We search among 10 lead-doped crystals that contain oxygen for one with a substitution energy of 2.4 eV within 0.2 eV, computing one candidate at a time with MACE-MPA-0+D3(BJ) in MACE 0.3.16. The table below lists the distance to the site's neighbours of each candidate from earlier calculations.

\begin{tabular}{lrrr}
\hline
candidate & crystal structure & defect & mean distance to neighbours (Å) \\
\hline
GaInO3 & R32 & Pb-doped, cell of 40 atoms & 2.23 \\
AlPO4 & C222\_1 & Pb-doped, cell of 24 atoms & 2.28 \\
AlGaO3 & C2/m & Pb-doped, cell of 30 atoms & 2.22 \\
NaLiNb2O6 & R3 & Pb-doped, cell of 40 atoms & 2.53 \\
AlGaCu2O4 & P-3m1 & Pb-doped, cell of 32 atoms & 2.18 \\
Na3ClO & Pm-3m & Pb-doped, cell of 40 atoms & 2.37 \\
AlGa3O6 & R3 & Pb-doped, cell of 40 atoms & 2.17 \\
Zn2GaNO2 & Cmc2\_1 & Pb-doped, cell of 36 atoms & 2.26 \\
AlAgO2 & Pna2\_1 & Pb-doped, cell of 32 atoms & 2.15 \\
MgZnAl4O8 & F-43m & Pb-doped, cell of 28 atoms & 2.22 \\
\hline
\end{tabular}

Among lead-doped crystals that contain oxygen, a larger distance to the site's neighbours has mostly gone together with a lower substitution energy in earlier results, and the search makes use of this. The search opens with Pb-doped AlPO4. Its substitution energy is 6.2 eV. Since the result is too high, we go to a larger distance to the site's neighbours: Pb-doped NaLiNb2O6, at 2.53 Å, gives 2.1 eV. Since the result is too low, we go to a smaller distance to the site's neighbours: Pb-doped Na3ClO, at 2.37 Å, gives 2.3 eV. With its value inside the tolerance around the target of 2.4 eV, this crystal completes the search after three runs.